**Determination of the biaxial strain in the (001) plane at which ZnGeN2 (Pna2_1) attains a specified mean nearest-neighbour distance**

Calculations with PBE in VASP are carried out at several values of the biaxial strain in the (001) plane until the mean nearest-neighbour distance of ZnGeN2 (Pna2_1) lies within 0.0020 Å of 1.8956 Å. Calculations are available at the following settings only: -2.4, -1.2, 0, +1.2 and +2.4 %.

Starting at 0 %, one obtains 1.9194 Å.

The value so far is too high. Since stretching a crystal usually moves its atoms apart, the next setting is -2.4 %, which gives 1.8958 Å.

The result meets the target within the tolerance, and the search stops here, after two runs.